Here, 17 crystals that contain oxygen are candidates, and the task is to find one whose shear modulus is 54.7 GPa, within 2.0 GPa. Shear modulus is calculated for each in turn with SevenNet-0+D3(BJ) in SevenNet 0.13.0.

From earlier calculations, the formation energy is known for every candidate:

\begin{tabular}{lrr}
\hline
candidate & structure & formation energy (eV/atom) \\
\hline
GaBP2O8 & P-4 & -2.24 \\
MgZnIn4O8 & F-43m & -1.79 \\
Li2SnO3 & Cmc2\_1 & -1.89 \\
KNbO3 & R3m & -2.54 \\
La2ZrPbO6 & P2\_1/c & -2.94 \\
La2ScAlO6 & C2/m & -3.55 \\
MgHf2ZnO6 & R3 & -2.99 \\
ZnSn7O8 & Cm & -1.36 \\
BaZr2O5 & C2/m & -3.31 \\
Zr3HfO8 & C2/c & -3.46 \\
GaInCu2O4 & Pmma & -1.25 \\
Na2Nb4O11 & C2/m & -2.48 \\
Sr2HfSnO6 & C2/m & -2.97 \\
SnSiO4 & R-3m & -1.85 \\
LuScO3 & R-3c & -3.50 \\
Mg2ZnCd2HgO6 & Cm & -1.52 \\
Zn4SiSnO8 & F-43m & -1.74 \\
\hline
\end{tabular}

For crystals that contain oxygen, earlier results indicate that the shear modulus is mostly lower where the formation energy is higher, which informs the choice of candidate.

KNbO3 is the first candidate. Its shear modulus is 29.9 GPa.

Since the result is too low, La2ScAlO6 is chosen for its lower formation energy (-3.55 eV/atom). It gives 61.2 GPa.

From a linear estimate through the last two results, the target lies near a formation energy of -3.34 eV/atom. The closest remaining candidate is BaZr2O5, at -3.31 eV/atom, giving 49.3 GPa.

The last two results, joined by a straight line, suggest a formation energy near -3.42 eV/atom. Next is Zr3HfO8 (-3.46 eV/atom), the closest remaining, with 55.2 GPa.

With the target of 54.7 GPa met within the tolerance, this crystal is the one that was looked for.